# The minimum direct gap of crystals of three elements and how to select by it

We want to find, among 13 crystals of three elements, a crystal with a minimum direct gap of 2.6 eV, allowing 0.1 eV either way. The minimum direct gap is calculated one candidate after another with revPBE+D3(BJ) in CP2K 2026.2. The crystal structures used here had been relaxed beforehand with another method, PBEsol. For each candidate we already know the mean atomic mass, as shown in the following table.

| candidate | structure | mean atomic mass (u) |
|---|---|---|
| Lu2ZnO4 | I4/mmm | 68 |
| MgSiO3 | C2/m | 20 |
| GeTe2O6 | P2_1/c | 47 |
| Cs3Sb2Cl9 | P321 | 69 |
| Mg2SeS | R-3m | 40 |
| BPO4 | P3_121 | 18 |
| SiGeO4 | I4_1md | 27 |
| AlIn2P3 | I-4m2 | 58 |
| Al5SbAs4 | R3m | 56 |
| GaAgSe2 | I-42d | 84 |
| CdAl2O4 | spinel | 33 |
| MgZnO2 | Pmc2_1 | 30 |
| RbBSe3 | P2_1/c | 67 |

Earlier results for crystals of three elements show that mean atomic mass and minimum direct gap mostly move in opposite directions, so that a higher mean atomic mass tends to go with a smaller value of minimum direct gap. We use this to guide the choice among the candidates.

For CdAl2O4, our first candidate, the result is 2.9 eV. Since the result is too high, we choose Mg2SeS, whose mean atomic mass of 40 u is higher. The calculation gives 2.6 eV. This crystal is therefore the one we were looking for.